The aim is to find the biaxial strain in the (0001) plane that brings the strain normal to the plane of SiC (R3m) to -0.3 %, with a tolerance of 0.1 %. Runs were done with Tersoff in LAMMPS. Apart from -2, -1, +1 and +2 %, no settings are accessible to the runs.

The first run, at -1 %, gives 0.4 %. The value so far is too high. Since a crystal that is stretched in a plane usually gets thinner across it, the next run uses +2 %, which gives -0.7 %. A straight line through the last two runs reaches the target at about +0.9 %. The nearest available setting is +1 %, which gives -0.3 %. That lies within the tolerance, and no further runs were needed.